The aim is a mean nearest-neighbour distance of 2.5595 Å for GaCu6Sb (Pmm2), within 0.0020 Å. The shear strain between [001] and [100] required is searched for with r2SCAN in VASP 6.6.1. Calculations are available for 0, +2.25, +4.5 and +6.75 % only.

At 0 %, the first run yields 2.5787 Å.

A value that is too high was obtained in the first run, which used the extreme setting. Only one side is therefore left, and +4.5 % is run next, giving 2.5608 Å. This is within the tolerance, and the search is ended.